It is to be determined at which biaxial strain in the (0001) plane the band gap of WMoS4 (P-6m2) reaches 0.436 eV, within 0.020 eV. This is answered by calculations with PBE+D3(BJ) in VASP 6.6.1. The available settings are limited to -3, -1.5, 0, +1.5 and +3 %, and no runs are possible at other values.

The search is started at +1.5 %, where 0.694 eV is found. Because a single run gives no indication of how the setting should be changed to lower the value, a second run is performed at +3 %. The result is 0.432 eV. This is within the tolerance around the target of 0.436 eV, and the search is ended after two runs.